**Elastic constant C12 as a selection criterion for crystals of space group R3m that contain carbon**

A crystal is sought among 13 crystals of space group R3m that contain carbon whose elastic constant C12 lies within 3.0 GPa of 112.4 GPa. The candidates are calculated in turn with r2SCAN, run in the unnamed code.

The formation energy of each candidate is known from earlier calculations and is listed below.

| candidate | formation energy (eV/atom) |
|---|---|
| TiSiC2 | -0.23 |
| TaSiC2 | -0.02 |
| TaVMoC2 | -0.47 |
| ZrNbMoC2 | -0.61 |
| TaNbMoC2 | -0.53 |
| NbVCS | -0.86 |
| TaVWC2 | -0.45 |
| ZrVWC2 | -0.47 |
| TiNbMoC2 | -0.64 |
| HfVMoC2 | -0.55 |
| NbRuCN | -0.40 |
| WMoC | -0.05 |
| TiVMoC2 | -0.60 |

Earlier results for crystals of space group R3m that contain carbon show that those with a higher formation energy mostly have a higher elastic constant C12. This guides the choice of candidates.

We start with TiNbMoC2, which gives 100.5 GPa. The result is below the target. The next candidate should have a higher formation energy, and TiVMoC2 (formation energy -0.60 eV/atom) gives 105.7 GPa. This is too low, so a crystal with a higher formation energy is taken next: HfVMoC2, with -0.55 eV/atom. It gives 111.9 GPa. This crystal is the one sought, and the search ends.